# Target lattice parameter a of Ca2TiCrO6 (P4/mmm): search over the pressure

This search seeks the pressure for which the lattice parameter a of Ca2TiCrO6 (P4/mmm) equals 3.7987 Å within 0.0040 Å. All runs are PET-OMat-S calculations in UPET 0.3.1. Only the settings 0, 4, 8 and 12 GPa are available for calculation.

Run 1 is at 12 GPa and gives 3.7763 Å. The search has so far given a value that is too low. We used the fact that pressure usually shortens the lattice parameters to choose the next setting. That setting is 8 GPa. The result is 3.8007 Å. The deviation from 3.7987 Å is within the tolerance. In total, the search took two runs. An interpolation between the runs gives about 8.33 GPa for exactly 3.7987 Å.